## HfSi3GeSnN8 (Pm): density controlled by pressure

This entry determines the pressure at which the density of HfSi3GeSnN8 (Pm) reaches 5.49 g/cm³, within 0.01 g/cm³, using PET-MAD-S 1.6 calculations in UPET. The data cover the settings 0, 1.5, 3, 4.5 and 6 GPa and no others.

A first calculation at 0 GPa returns 5.36 g/cm³.

So far the result is too low, and pressure raises the density. The search therefore moves to 3 GPa, which gives 5.48 g/cm³. The search is complete after two runs, since the result lies within the tolerance.